I looked for a crystal with an elastic constant C44 of 16.84 GPa, within 2.00 GPa, among 9 crystals that contain zinc, working through them one at a time with SevenNet-l3i5 in SevenNet 0.13.0. From earlier calculations, the mean nearest-neighbour distance of each candidate is already known, as the table below shows.

<table>
<tr><th>candidate</th><th>mean nearest-neighbour distance (Å)</th></tr>
<tr><td>ZnTe (zinc blende)</td><td>2.679</td></tr>
<tr><td>Zn5Cd3S8 (P3m1)</td><td>2.413</td></tr>
<tr><td>Hf3Zn2Au (P-3m1)</td><td>2.894</td></tr>
<tr><td>Zn4SiGeO8 (P3m1)</td><td>1.834</td></tr>
<tr><td>ZnS (zinc blende)</td><td>2.360</td></tr>
<tr><td>ZnAlRe2 (P4/mmm)</td><td>2.671</td></tr>
<tr><td>ZnFe2Ru (Heusler)</td><td>2.562</td></tr>
<tr><td>ZnSiN2 (P3m1)</td><td>1.791</td></tr>
<tr><td>MgZn3Cd2O6 (R3)</td><td>2.028</td></tr>
</table>

Earlier results for crystals that contain zinc show that those with a larger mean nearest-neighbour distance mostly have a lower elastic constant C44, and I used this to guide the choice.

1. For ZnSiN2, the first one I calculated, the result was 66.93 GPa.
2. Being too high, the result pointed to a crystal with a larger mean nearest-neighbour distance. That was Hf3Zn2Au, at 2.894 Å, with a result of 17.53 GPa.

That matches 16.84 GPa, so this crystal is the one the search was after.